Formation energy among crystals of space group Amm2

We look for a formation energy of -2.64 eV/atom, within 0.10 eV/atom, among 11 crystals of space group Amm2. Each candidate gets its own WC calculation in SIESTA 5.4.2.

Below are the candidates with their volume per atom, taken from earlier calculations.

```
candidate,volume per atom (Å³)
KLaHf2O6,13.681
HfTiPb2O6,13.351
In3Ag2Au,20.192
BaSrTi2O6,12.302
Sr2HfTiO6,12.959
NbV3O10,14.641
Ba2HfTiO6,13.674
NbTlF8,14.005
ZrHfCo4SiGe3,14.043
Ta3VSe10,31.942
Sr2ZrTiO6,12.983
```

Earlier results for crystals of space group Amm2 show that a larger volume per atom mostly goes with a higher formation energy. This guides the choice among these candidates.

We start with KLaHf2O6, which gives -3.47 eV/atom. Since the result is too low, the next choice is NbV3O10, with a larger volume per atom of 14.641 Å³. The calculation gives -2.42 eV/atom. Since the result is too high, the next choice is NbTlF8, with a smaller volume per atom of 14.005 Å³. The calculation gives -2.58 eV/atom. The result matches the target within the tolerance. The search ends with this crystal after three runs.